Calculations with GFN1-xTB in tblite 0.8.0 were used to establish at which biaxial strain in the (0001) plane the density of RhRu9 (P-6m2) comes to 11.89 g/cm³, with a tolerance of 0.04 g/cm³. Calculations are available only at -2.4, -1.2, 0, +1.2 and +2.4 %.

An initial calculation at −1.2 % resulted in 12.14 g/cm³.

As the result is too high and stretching a crystal usually lowers its density, the search was moved accordingly. With 0 %, 11.92 g/cm³ was obtained.

The required value of 11.89 g/cm³ is reproduced within the tolerance. No further settings were tried.